This section asks what biaxial strain in the (010) plane brings the band gap of InS (C2/m) to 0.67 eV. A tolerance of 0.01 eV applies, and the calculations use PBE+D3(BJ) in Quantum ESPRESSO. The accessible settings are limited to 0, +1, +2 and +3 %.

The initial run is made at 0 % and gives 0.76 eV. The first run used an extreme setting, and its value was too high. Only settings on one side therefore remain. The next run uses +1 %. It gives 0.71 eV.

A linear estimate based on the two most recent runs gives about +1.8 %. The nearest setting available is +2 %, and the result there is 0.67 eV. With this value the target is reached within the tolerance. The search is complete.